Among 11 films that contain chlorine, the question is which has an ionisation energy of 5.038 eV, within 0.090 eV. To answer it, candidates are calculated in turn with PBE+D3(BJ) in GPAW. Before these calculations, the structures had been relaxed with another method, PBEsol.

The table below lists the band gap of each candidate, taken from earlier calculations.

| candidate | crystal structure | film | band gap (eV) |
|---|---|---|---|
| Mg3H2Cl2F2(100) | – | 7 Å, F at the surface | 4.716 |
| Mg3H2Br2Cl2(100) | – | 7 Å, Br at the surface | 4.147 |
| Mg3H2I2Cl2(100) | – | 7 Å, I at the surface | 2.481 |
| Cu2BrCl(010) | Pmc2_1 | 19.8 Å | 0.871 |
| CsCl(110) | CsCl type | 5.7 Å | 4.411 |
| Mg3H2Cl4(100) | – | 7 Å, Cl at the surface | 4.450 |
| Li2HCl(10-10) | R-3m | 4.8 Å | 3.886 |
| Cd2AsCl(11-20) | R3m | 6.6 Å | 1.320 |
| Ca2BrCl3(11-20) | P-6m2 | 9.4 Å | 4.054 |
| RbKCl2(11-20) | R-3m | 11.3 Å | 4.320 |
| Sb2PClO(100) | P4/nmm | 3.9 Å | 0.810 |

For films that contain chlorine, previous results suggest a simple guide: where the band gap is larger, the ionisation energy is mostly higher as well. The candidates are picked with this in mind.

The first candidate is Cd2AsCl(11-20), with an ionisation energy of 5.307 eV. The value is too high. A smaller band gap should help, so Cu2BrCl(010) (0.871 eV) is next. Its result is 5.007 eV. The search ends with this crystal, after two runs.